Which pressure brings the shortest interatomic distance of BaCuSF (P4/nmm) to 2.382 Å, within 0.001 Å? Calculations with PBEsol, done in the unnamed code, settle this. The choice of setting is limited to 0, 0.3, 0.7 and 1.5 GPa.

Run 1 is at 0 GPa. It gives 2.394 Å. The value is too high. We know that pressure usually brings the atoms closer together. So we move to 0.7 GPa. The result is 2.389 Å. The last two runs define a straight line. It meets the target near 1.68 GPa. The closest setting is 1.5 GPa, which gives 2.383 Å. This lies within the tolerance. The search is complete after three runs.